**Determination of the biaxial strain in the (100) plane that sets the volume per atom of TiVO4 (Cmmm)**

For TiVO4 (Cmmm), the biaxial strain in the (100) plane is varied until the volume per atom equals 10.27 Å³ within 0.04 Å³. Each run uses PBEsol in VASP. Only the settings -2.4, -1.2, 0, +1.2 and +2.4 % are accessible to the calculations.

A first calculation at 0 % gives 10.04 Å³. +2.4 % is chosen next because the value so far is too low and stretching a crystal usually gives it more volume. It gives 10.43 Å³.

A straight line through the last two runs reaches the target at about +1.4 %. The nearest available setting is +1.2 %, which gives 10.24 Å³. That lies within the tolerance, so no further run is needed. Total: three runs.